## Choosing the biaxial strain in its plane that gives Ge2AsP (single layer) a wanted minimum direct gap

Using PBE in GPAW 26.7.0, we look for the biaxial strain in its plane that brings the minimum direct gap of Ge2AsP (single layer) to 1.33 eV, within 0.03 eV. We're limited here, because the only settings available for a run are 0, +1.5, +3 and +4.5 %.

First we try 0 %. That gives 1.60 eV. The first run lay at the limit of the available settings, and its value is too high. Of the settings left, +1.5 % is taken next. The result is 1.52 eV. The linear estimate from the last two runs is about +5.1 %. We take +4.5 %, as close as we can get, which gives 1.06 eV. From the last two runs, a straight line suggests about +2.7 %. So +3 % is next, being the nearest we have, and it comes out at 1.31 eV. So we have hit the target of 1.33 eV within the tolerance, and it took four runs in total.